# Searching films that contain silicon for a given ionisation energy

The question is which of these 9 films that contain silicon has an ionisation energy of 4.71 eV, within 0.20 eV. The ionisation energy is calculated with PBE0@PBE in GPAW, one candidate at a time. The crystal structures were relaxed with PBEsol beforehand, and these calculations use those geometries.

Earlier calculations give the band gap for every candidate, listed below.

```
candidate,crystal structure,film,band gap (eV)
HfSiO4(110),F-43m,11.7 Å,3.4
SiTe2(110),I-42d,20.0 Å,2.2
Y2Si2O7(110),C2/m,5.4 Å,6.2
Si3N4(0001),P6_3/m,7.3 Å,4.1
Si2Ge3Sn(010),Imm2,"18.2 Å, H-capped",1.7
Hf3SiO8(010),Cmmm,9.9 Å,4.8
K2SiF6(110),Fm-3m,8.6 Å,9.7
Si2Ge(001),C2/m,"10.0 Å, H-capped",2.6
ZrSiC2(11-20),P3m1,6.6 Å,1.5
```

In earlier results for films that contain silicon, the band gap and the ionisation energy mostly rise together. A larger band gap therefore points to a higher ionisation energy, and that guides the choice.

The first candidate is Y2Si2O7(110), with an ionisation energy of 7.85 eV. To bring the value down, the next candidate has a smaller band gap: Si2Ge3Sn(010) (1.7 eV). The result is 4.81 eV. Si2Ge3Sn(010) meets the target of 4.71 eV with 4.81 eV, after two runs.